# Finding a crystal with a wanted elastic constant C11 among crystals that contain gallium

I searched 9 crystals that contain gallium for an elastic constant C11 of 117.93 GPa, allowing 2.00 GPa. The calculations were made with PET-MAD-S 1.6 in UPET, one candidate after another.

As a starting point, here are the mean nearest-neighbour distances of the candidates from earlier calculations.

| candidate | structure | mean nearest-neighbour distance (Å) |
|---|---|---|
| Ga4SbAs4N | R3m | 2.343 |
| Ga3In2BSb6 | P3m1 | 2.597 |
| AlGa2As3 | I-4m2 | 2.455 |
| AlGa4As4N | R3m | 2.292 |
| Ga2GeTe | I-42d | 2.509 |
| Ga8Sb3As2P3 | P3m1 | 2.451 |
| Al4GaN5 | I-4 | 1.897 |
| Ga3As2N | P3m1 | 2.204 |
| AlGaIn2Sb4 | P3m1 | 2.723 |

The search was guided by a trend seen in earlier results for crystals that contain gallium, namely that a larger mean nearest-neighbour distance mostly comes with a lower elastic constant C11.

1. Starting with Ga2GeTe, I obtained an elastic constant C11 of 80.87 GPa.
2. Since this falls short of the target, I turned to a crystal with a smaller mean nearest-neighbour distance, namely Ga4SbAs4N (2.343 Å), and obtained 117.08 GPa.

This crystal is therefore the one sought, found after two runs.